### Which of the crystals that contain gallium has the wanted band gap?

The task: find, among 14 crystals that contain gallium, a crystal whose band gap is 1.83 eV, within 0.20 eV. Each candidate gets its own r2SCAN calculation in VASP. All structures here are relaxed beforehand with PBEsol.

The table lists the mean atomic mass of each candidate, which we already know.

| candidate | mean atomic mass (u) |
|---|---|
| GaAl3N4 (P3m1) | 25.84 |
| LiGaO2 (I4_1/amd) | 27.17 |
| AlGaO3 (R-3) | 28.94 |
| ScAl3Ga2N6 (P3m1) | 29.12 |
| GaIn2SbP2 (P3m1) | 80.51 |
| ScGaN2 (P-3m1) | 35.67 |
| GaInSb2 (F-43m) | 107.02 |
| Mg4GaCuO6 (P2/m) | 27.21 |
| GaIn3As2N2 (P3m1) | 74.01 |
| Ca2GaPb (Amm2) | 89.27 |
| Al4GaSb5 (Imm2) | 78.65 |
| AlGa2InAs4 (P-4m2) | 72.62 |
| GaBSbAs (Immm) | 69.30 |
| GaAlP2 (R3m) | 39.66 |

Earlier results on crystals that contain gallium point to a trend: where the mean atomic mass is higher, the band gap is mostly smaller. This trend guides the choice. We begin the search with GaAl3N4 and obtain 3.83 eV. The value is too high. Next comes GaBSbAs, whose mean atomic mass of 69.30 u is higher, and it gives 0.00 eV. Linear estimate: a mean atomic mass of about 48.53 u. Among the remaining crystals, GaAlP2 (39.66 u) comes nearest, and its result is 1.88 eV. This is the crystal we are looking for, so the search stops here.